At what pressure does the bulk modulus of SiC (zinc blende) reach 253.65 GPa, within 2.00 GPa? Calculations with PBEsol in Quantum ESPRESSO are used to answer this. The settings open to calculation are restricted to 0, 2, 4 and 8 GPa.

The first calculation, at 0 GPa, yields 222.00 GPa. The search began at the end of the range. That first value was too low. So the remaining settings all lie on one side. Next comes 2 GPa, which gives 229.72 GPa. Drawing a straight line through the two latest results gives roughly 8.2 GPa. The run is made at 8 GPa, the nearest available, and returns 252.37 GPa. The result meets the target within the tolerance, and the search stops here, after three runs.